A target band gap among crystals that contain oxygen

Which of 11 crystals that contain oxygen has a band gap of 3.89 eV, within 0.10 eV, is settled here by calculating the candidates one after another with HSE06@PBE in GPAW 26.7.0. Before these calculations, all structures were relaxed with PBE. Already known for all candidates, the mean atomic mass is collected in the table below.

```
candidate,structure,mean atomic mass (u)
Sr4NbBiO8,C2/m,55.7
SiGe2SnO8,P3,35.0
NbPb2BiO6,Amm2,81.2
Mg4HfSiO8,C2/m,30.8
HfSi2SnO8,P-1,40.1
Si3CO8,Cmmm,18.7
ZrSn3O8,P3m1,47.9
In2O3,Pbca,55.5
AlPbH2O2F3,P-1,36.1
RbKAl2Ge2O8,P3,32.3
Al2O3,Pna2_1,20.4
```

Earlier results for crystals that contain oxygen show that those with a higher mean atomic mass mostly have a smaller band gap. This guides the choice among the candidates. For In2O3, the first candidate, the band gap comes out as 2.28 eV. With the value too low, AlPbH2O2F3 follows, having a lower mean atomic mass of 36.1 u. It gives 5.81 eV. From a straight line through the last two points, a mean atomic mass of about 46.7 u should meet the target. The nearest candidate left is ZrSn3O8, at 47.9 u, giving 3.94 eV. Since the result is close enough to the target of 3.89 eV, this is the crystal sought, found after three runs.